We seek the pressure at which Fe2CoNi (Heusler) has a lattice parameter a of 5.52 Å, to within 0.01 Å. The answer comes from SevenNet-l3i5 calculations run in SevenNet. Runs can be carried out at 0, 3, 6 and 12 GPa, and at no other setting.

The initial run is made at 0 GPa and gives 5.56 Å. The value so far is too high. It is known that pressure usually shortens the lattice parameters. The next run therefore uses 6 GPa, which gives 5.52 Å. This result is within the tolerance. No further run is needed.